**The net spin moment per atom of films that contain chromium: a search for a target value**

Out of 9 films that contain chromium, we look for a crystal whose net spin moment per atom comes to 0.673 μB, allowing 0.020 μB. Its net spin moment per atom is computed candidate by candidate with PBE in the unnamed plane-wave code. Each candidate's mean nearest-neighbour distance is available from earlier calculations, and the table that follows sets these values side by side.

| candidate | crystal structure | film | mean nearest-neighbour distance (Å) |
|---|---|---|---|
| NaCr2S4(110) | P2/m | 6.0 Å | 2.34 |
| CrAgTe2(11-20) | R3m | 6.2 Å | 2.69 |
| CrSb2(010) | Pnnm | 6.9 Å | 2.76 |
| MnCr2Te6(001) | – | 8 Å, Cr at the surface | 2.63 |
| CrNiTeSe(11-20) | – | 8 Å, Se at the surface | 2.51 |
| MnCrAlSb(001) | P2_1 | 9.9 Å | 2.59 |
| Li2CrO3(010) | Cc | 12.7 Å | 1.86 |
| Cr2Ni5Mo3Si5(110) | – | 10 Å, Cr at the surface | 2.35 |
| Cr2Fe3Sb10(001) | – | 8 Å, Cr at the surface | 2.57 |

Since earlier results for films that contain chromium show that a larger mean nearest-neighbour distance mostly goes with a larger net spin moment per atom, the mean nearest-neighbour distance of each candidate serves as a guide in choosing which one to try.

We start with MnCrAlSb(001), for which the calculation gives 1.205 μB. Because the last value is too high, the next candidate should have a smaller mean nearest-neighbour distance. Li2CrO3(010), at 1.86 Å, is chosen and yields 0.333 μB. The result falls short of the target. We therefore choose Cr2Ni5Mo3Si5(110), with its larger mean nearest-neighbour distance of 2.35 Å, and the calculation gives 0.625 μB. Drawing a straight line through the two latest results, we expect the target near a mean nearest-neighbour distance of 2.43 Å. The closest remaining candidate is CrNiTeSe(11-20) (2.51 Å), which yields 0.682 μB. With that, the search is over, since this crystal matches the target within the tolerance after four runs.